### Which pressure gives Co4Si3Ge (P2_1) the lattice parameter b we want

The question here is at which pressure the lattice parameter b of Co4Si3Ge (P2_1) reaches 4.4121 Å, within 0.0030 Å. We answer it with SevenNet-0 calculations in SevenNet. Runs can only be done at the following settings: 0, 2.5, 5, 7.5 and 10 GPa.

Starting at 5 GPa, we get 4.4417 Å. Running 10 GPa next gives 4.4117 Å. The choice of side comes from the fact that pressure usually shortens the lattice parameters, and the value before it was too high. The target of 4.4121 Å is met within the tolerance, and the search ends here.